# Screening crystals that contain iron for a target net spin moment per atom

This search covers 14 crystals that contain iron. The target net spin moment per atom is 1.68 μB, within 0.06 μB. Candidates are calculated one after the other with SCAN in VASP 6.6.1. Before these calculations, the structures had been relaxed with PBEsol.

Table: density of states near the Fermi level for each candidate, from earlier calculations.

```
candidate,structure,DOS within 0.2 eV of the Fermi level (states/eV per atom)
FeMoSn,P6_3/mmc,0.50
Fe3Sn2,R-3m,0.46
Fe2N,P-3m1,0.69
FeNiB,Ima2,0.51
CrAlFe2,Heusler,0.62
La2FeSiO6,P4/mmm,0.17
FePd,WC type,0.96
Fe2PtRhB4,Pm,0.36
FeNiPt2,P2/m,0.63
FeCoNiPt,Pmmm,0.44
SrZrFe4Ge4,C2/m,0.50
FeNiB2,I-4m2,0.40
LaFeO3,cubic perovskite,0.33
MnFeCo3Ni3,P4mm,0.65
```

For crystals that contain iron, earlier results link density of states near the Fermi level and net spin moment per atom. A higher density of states near the Fermi level mostly comes with a larger net spin moment per atom. The choice below follows this. Run 1 is for Fe2PtRhB4. It gives 0.21 μB. This is too low. The next choice is Fe2N, whose density of states near the Fermi level is higher, at 0.69 states/eV per atom. It gives 1.57 μB. Below the target. Next candidate: FePd, with a higher density of states near the Fermi level of 0.96 states/eV per atom. Result: 1.62 μB. It meets the target of 1.68 μB within the tolerance. The search stops after three runs.